Calculations with MACE-MPA-0+D3(BJ) in MACE 0.3.16 are used to find at which pressure the lattice parameter a of RbBr (rock salt) comes to 6.8760 Å, within 0.0200 Å. Runs could be performed at 0, 1, 2, 3 and 4 GPa and at no other settings.

Starting at 1 GPa, the value obtained is 6.7070 Å.

Here the value was too low, and pressure usually shortens the lattice parameters. The next setting chosen on that basis was 0 GPa, giving 6.8636 Å. That result is within the tolerance, and no further runs were needed.